# Minimum optical phonon frequency of SnS2 (single layer) as a function of biaxial strain in its plane

The task for SnS2 (single layer) is to find the biaxial strain in its plane that brings its minimum optical phonon frequency to 191.4 cm⁻¹, within 0.8 cm⁻¹, using r2SCAN calculations in GPAW. Of all possible settings, only 0, +1.5, +3 and +4.5 % can be used in a run.

Starting point 0 % yields 198.6 cm⁻¹. With the starting run at the edge of the range and its value too high, all remaining candidates lie on one side. Result for +3 %: 191.6 cm⁻¹. Close enough to 191.4 cm⁻¹. Done after two runs.